I ask at which biaxial strain in the (100) plane the band gap of Si2GeN4 (Pm) reaches 3.845 eV, within 0.002 eV, and answer this with PBEsol calculations in Quantum ESPRESSO 7.5. The settings available to me were -3, -2, -1 and 0 %, and I have no results in between.

The initial run at 0 % gives a value of 3.656 eV. I began at an extreme of the setting range and obtained a value below the target. That left settings on one side only, and I continued with −1 %, which yielded 3.771 eV.

Following a straight line through the last two runs, the target should lie near −1.6 %. The nearest available setting, −2 %, gives 3.845 eV. This is close enough to 3.845 eV to meet the tolerance, and I stopped there.